## Matching a wanted band gap among crystals of space group C2

This section looks for one among 10 crystals of space group C2 with a band gap of 0.62 eV, within 0.05 eV. Candidates are calculated one at a time with PBEsol in GPAW.

The following table collects known values. It lists the formation energy of each candidate, as found in earlier calculations.

```
candidate    formation energy (eV/atom)
Mo3Si4Ge2                       -0.4295
BaLaBiI8                        -1.3688
Na4SiCS6                        -0.7004
Ti2FeSeS2                       -1.0099
ZnCdBi4Se8                      -0.2841
Si3GeC2                          0.1177
Cd4Ge3SnAs8                     -0.0582
SiGeSn2O8                       -1.7759
Nb2ZnCdS7                       -0.6318
In2Au2Se3O3                     -0.4906
```

Earlier work on crystals of space group C2 gives a rule. A higher formation energy mostly means a smaller band gap. The search follows this rule.

The search begins with ZnCdBi4Se8, which gives 0.32 eV. This is too low. So the next candidate should have a lower formation energy. It is In2Au2Se3O3, with a formation energy of -0.4906 eV/atom. It gives 0.19 eV. The result for In2Au2Se3O3 moved away from the target. This goes against the rule of thumb. So the formation energy is not all that counts. The search goes on. With the result below the target, we continue with Na4SiCS6, whose formation energy is lower at -0.7004 eV/atom. It gives 1.28 eV. By a linear estimate, the target needs a formation energy of about -0.5734 eV/atom. Among the remaining crystals, Nb2ZnCdS7 is closest (-0.6318 eV/atom). It gives 0.62 eV. The value is close enough to 0.62 eV. This crystal is therefore the answer.